We want to find the biaxial strain in the (0001) plane that brings the density of LiI (wurtzite) to 3.38 g/cm³, with a tolerance of 0.01 g/cm³, using PET-OMat-S calculations in UPET 0.3.1. Runs are available only at -1.2, 0, +1.2 and +2.4 %, and no intermediate settings may be used.

At 0 %, the starting point, the result is 3.33 g/cm³. At this stage the value is too low. It is known that stretching a crystal usually lowers its density, and so the setting −1.2 % should bring the value closer to the target. The run gives 3.38 g/cm³. The result lies within the tolerance, and the search for 3.38 g/cm³ is complete after two runs.